The task is to find, among 12 crystals of three elements, one with an elastic constant C11 of 289.9 GPa within 10.0 GPa. Each candidate is calculated in turn with r2SCAN in VASP 6.6.1.

Earlier calculations give the following values of mean nearest-neighbour distance for the candidates.

```
candidate  structure  mean nearest-neighbour distance (Å)
K5Sr2P3       I4/mmm                               3.2948
Sr3PbO         Pm-3m                               2.8045
SrMg2P2        P-3m1                               2.7039
KGeSb         P6_3mc                               2.9713
K4CdAs2         R-3m                               2.9953
AlIn2N3        I-4m2                               2.0389
K2PtCl4       P4/mmm                               2.5768
ThSiO4      I4_1/amd                               1.7613
InBiTe2         R-3m                               3.2093
SrCdO2        P4/mmm                               2.4643
IrSbTe         P2_13                               2.6667
Cs2HfI6        Fm-3m                               3.1425
```

For crystals of three elements, earlier results suggest that a larger mean nearest-neighbour distance mostly comes with a lower elastic constant C11. The candidates are picked with this in mind.

The first candidate is ThSiO4, with an elastic constant C11 of 320.4 GPa. Too high. Next is SrCdO2, chosen for its larger mean nearest-neighbour distance of 2.4643 Å, and it gives 186.2 GPa. A straight line through the last two results puts the target at a mean nearest-neighbour distance of about 1.9211 Å. Of the crystals left, AlIn2N3 comes nearest (2.0389 Å) and gives 285.8 GPa. That matches the target of 289.9 GPa, and the search stops after three runs.